The task is to find the strain along [010] under uniaxial stress that brings the density of TaNbAsP (Pmm2) to 9.691 g/cm³. A deviation of up to 0.004 g/cm³ is accepted. We use PBEsol in Quantum ESPRESSO. We can compute results at -1.6, -0.8, 0, +0.8 and +1.6 %, and at no other setting.

The search begins at 0 %, with a result of 9.672 g/cm³.

The value so far is too low. It is known that stretching a crystal usually lowers its density. The next run therefore used -0.8 % and gave 9.693 g/cm³.

This is within the tolerance, and the search ends.

An interpolation between the runs gives about -0.724 % for exactly 9.691 g/cm³.